This search looks for a volume per atom of 13.9 Å³, within 0.1 Å³, among 12 crystals of four elements. Each candidate is calculated in turn, using SevenNet-0 in SevenNet.

For all candidates, the mean atomic mass is known in advance:

```
candidate	structure	mean atomic mass (u)
Sr2TaSnO6	P4/mmm	57.1
HfTi2TaO8	C2/m	48.6
GaBPN	P3m1	31.4
Sc2TiPbO6	P4/mmm	44.1
Y2ScAlO6	P-6m2	34.6
SrZrAl2O6	P4/mmm	32.9
LuScSi2O7	C2/c	35.3
SrGe2PbO6	P4/mmm	53.6
CoNiIrSi6	P3m1	53.2
Na4Ta3NbO12	Im-3m	46.0
AlIn3Au2Sb6	C222	124.7
MgPbB4C4	P2/m	32.3
```

The search relies on a rule for crystals of four elements. From earlier results, those with a higher mean atomic mass mostly show a larger volume per atom.

1. First candidate: Sc2TiPbO6. Result: 12.8 Å³.
2. Below the target, so we move to a higher mean atomic mass. HfTi2TaO8 has 48.6 u and gives 11.6 Å³.
3. The result for HfTi2TaO8 moved away from the target, against the rule of thumb. So mean atomic mass is not all that counts. The search goes on. Since the value is too low, we move to a crystal with a higher mean atomic mass, namely SrGe2PbO6 at 53.6 u. Its result is 11.7 Å³.
4. The result is below the target. Next is Sr2TaSnO6, whose mean atomic mass is higher, at 57.1 u. It gives 13.9 Å³.

This is the crystal the search looked for.